The question is which of 10 crystals that contain gallium has a band gap of 1.664 eV within 0.060 eV. To answer it, we calculate the band gap with r2SCAN in GPAW 26.7.0, taking the candidates one by one. The crystal structures used here had been relaxed beforehand with PBE+D3(BJ). The mean atomic mass of each candidate is known beforehand and is listed below.

```json
[
  {"candidate": "Ga3InTeSe3 (P3m1)", "mean atomic mass (u)": 86},
  {"candidate": "Ga4SeS3 (P3m1)", "mean atomic mass (u)": 57},
  {"candidate": "GaInSe2 (P3m1)", "mean atomic mass (u)": 86},
  {"candidate": "GaCuI4 (C2/m)", "mean atomic mass (u)": 107},
  {"candidate": "GaInSe2 (Cm)", "mean atomic mass (u)": 86},
  {"candidate": "GaS (R-3m)", "mean atomic mass (u)": 51},
  {"candidate": "Ga2SeS (P6_3mc)", "mean atomic mass (u)": 63},
  {"candidate": "Ga3InS4 (P3m1)", "mean atomic mass (u)": 57},
  {"candidate": "GaSe (P6_3mc)", "mean atomic mass (u)": 74},
  {"candidate": "Ga2In2TeSe3 (P3m1)", "mean atomic mass (u)": 92}
]
```

Earlier results for crystals that contain gallium show that those with a higher mean atomic mass mostly have a smaller band gap, and this guides our choice among the candidates. The search opens with GaSe, whose calculated band gap is 1.323 eV. As the last result is too low, we pick Ga2SeS, whose mean atomic mass of 63 u is lower, and find 1.571 eV. Since the value is too low, the search turns to a lower mean atomic mass, choosing Ga4SeS3 (57 u). It gives 1.715 eV. With this result inside the tolerance, we have found the crystal we were looking for.